Target: a density of 5.86 g/cm³ for LiZnSb (P6_3mc), with a tolerance of 0.03 g/cm³. We vary the pressure and calculate each case with r2SCAN in GPAW. Only 0, 1.5, 3 and 6 GPa are possible settings for a run here.

The first run, at 3 GPa, gives 5.61 g/cm³.

The value so far is too low. Since pressure raises the density, the next setting to try is 6 GPa, and it gives 5.86 g/cm³.

This is close enough to 5.86 g/cm³, within the tolerance. The search ends after two runs.